**Selecting from crystals that contain yttrium by effective hole mass**

This section searches 13 crystals that contain yttrium for an effective hole mass of 1.2 mₑ, within 0.1 mₑ. Each candidate is calculated in turn with MS2 in VASP. Before these calculations, all structures were relaxed with r2SCAN.

For each candidate, the minimum direct gap is already known from previous calculations. The table collects these values.

\begin{tabular}{lrr}
\hline
candidate & structure & minimum direct gap (eV) \\
\hline
YTi2AgO6 & I-42m & 1.702 \\
La2YAlO6 & R-3 & 4.680 \\
Y2Hf2O7 & C2/m & 4.765 \\
YVSe4 & I4\_1/amd & 0.740 \\
YScGaN3 & C2/m & 1.275 \\
LaLu2YO6 & P4/mmm & 1.311 \\
LaYTaNbO8 & P2 & 4.037 \\
YScBN3 & C2/m & 0.864 \\
Y2Ge2O7 & C2/m & 4.385 \\
YTaO4 & P2\_1/c & 2.902 \\
YVS4 & I4\_1/amd & 1.051 \\
YScAlN3 & C2/m & 1.359 \\
YSc4N5 & I4/m & 0.932 \\
\hline
\end{tabular}

Within crystals that contain yttrium, the effective hole mass is mostly larger where the minimum direct gap is larger. This rule from earlier results directs the search.

The first candidate is YTi2AgO6. Its effective hole mass comes out as 1.9 mₑ. The result is too high. So the search turns to a smaller minimum direct gap. The choice is YVSe4, at 0.740 eV. Its result is 0.9 mₑ. A linear estimate gives about 1.029 eV for the minimum direct gap. Among the remaining crystals, YVS4 at 1.051 eV is nearest. It gives 1.2 mₑ. The tolerance is met. The search ends after three runs.